## Which pressure gives Rb2Se (antifluorite) the wanted band gap

The question is at which pressure the band gap of Rb2Se (antifluorite) reaches 2.10 eV, within 0.01 eV. I answered it with WC calculations in FLEUR. The structures used here were relaxed beforehand with r2SCAN. The setup allows runs at 0, 1, 2 and 4 GPa and at no other settings.

At 2 GPa, the first run gives 1.99 eV. Too low. One point does not tell which way to move, so the next run is at 0 GPa and gives 1.82 eV.

A linear estimate through the last two runs gives about 3.3 GPa. 4 GPa is the nearest setting there, with 2.10 eV. The result is within the tolerance. The search is finished after three runs.